We look for the share of O replaced by N that brings the maximum gap near the Fermi level of ZrO2 (P4_2/nmc) to 4.055 eV, with a tolerance of 0.200 eV, using PBE calculations in Quantum ESPRESSO. Calculations can only be run at the following settings: 0, 6.25, 12.5 and 25 %.

At 12.5 %, the first calculation gives 1.378 eV. That value is too low, but a single run does not show in which direction to move. A second run at 25 % gives 0.921 eV.

That moved the value away from the target. We therefore try the other side, at 0 %, and obtain 4.032 eV. That is within the tolerance, so the search finishes after three runs.